Our target is a minimum direct gap of 1.695 eV for Al2Ga3InN6 (Cm), with a tolerance of 0.005 eV. The setting we vary is the strain along [010] under uniaxial stress, and each run uses PBEsol in VASP. Only the settings -1, 0, +1 and +2 % can be used for runs.

The first run, at +2 %, gives 1.800 eV.

With the first result too high and the first setting already at the edge of the range, there is only one direction left to search. Running +1 % next gives 1.771 eV.

A straight line through the last two runs reaches the target at about -1.6 %. The nearest setting available is -1 %, which gives 1.696 eV.

Since this is close enough to 1.695 eV, within the tolerance, no further runs are needed. The search took three runs in total.

For reference, all of the runs are collected here in the order they were carried out.

```
strain (%)  minimum direct gap (eV)
2                             1.800
1                             1.771
-1                            1.696
```